Adjusting biaxial strain in the (001) plane to reach a set mean nearest-neighbour distance for ZrHf2TiO8 (Pmm2)

For ZrHf2TiO8 (Pmm2), the biaxial strain in the (001) plane giving a mean nearest-neighbour distance of 1.9564 Å within 0.0008 Å is sought by calculation (MACE-MPA-0, MACE 0.3.16). The calculations can be done at -2, -1, 0, +1 and +2 % and at no other settings.

Initial setting 0 %. Result: 1.9488 Å. Current value: too low. Since stretching a crystal usually moves its atoms apart, the next setting is +1 %. Result: 1.9527 Å.

A straight line through the last two runs reaches the target at about +1.9 %. Nearest available setting +2 %: 1.9568 Å. The run at +2 % gives 1.9568 Å, which meets the target. Runs made: three runs.

The table gives every run in order of execution.

| strain (%) | mean nearest-neighbour distance (Å) |
|---|---|
| 0 | 1.9488 |
| 1 | 1.9527 |
| 2 | 1.9568 |